The question is at which pressure the density of TaN (rock salt) reaches 15.498 g/cm³, within 0.010 g/cm³. I answer it with PBEsol calculations in SIESTA 5.4.2. Runs are available only at 0, 2.5, 5 and 7.5 GPa.

My first setting was 7.5 GPa, which gives 15.694 g/cm³. Status: the value is too high. From physics, pressure raises the density. I therefore ran 5 GPa next, which returned 15.596 g/cm³. A linear estimate from the last two points puts the target near 2.5 GPa. I ran the closest setting, 2.5 GPa, and got 15.500 g/cm³. This value is acceptable, and I stopped the search.